## Matching a specified Debye temperature among crystals of space group I-42d that contain oxygen

Target: Debye temperature of 486 K, tolerance 10 K. Candidates: 9 crystals of space group I-42d that contain oxygen. Method: MACE-MPA-0. Program: MACE. Calculations are made one candidate at a time. Table: mean nearest-neighbour distance of each candidate, taken from earlier calculations.

```
candidate  mean nearest-neighbour distance (Å)
Cd2GeO4                                  1.914
SiO2                                     1.625
SnO2                                     1.970
Zn2GeO4                                  1.842
AlAgO2                                   1.945
BeCuO2                                   1.737
ZrHf3O8                                  2.075
AgBO2                                    1.745
GeO2                                     1.767
```

Among crystals of space group I-42d that contain oxygen, a larger mean nearest-neighbour distance has mostly gone with a lower Debye temperature in earlier results. The next candidate is chosen on this basis.

The search begins with ZrHf3O8, which gives 335 K. The value is too low. Cd2GeO4, with its smaller mean nearest-neighbour distance of 1.914 Å, is calculated next and yields 207 K. The value for Cd2GeO4 deviates from the trend expected from its mean nearest-neighbour distance. Factors other than mean nearest-neighbour distance evidently contribute. The search goes on. To raise the result, SiO2 is chosen, whose mean nearest-neighbour distance is smaller (1.625 Å). Its value is 489 K. This is the crystal that was looked for. No further candidates are examined.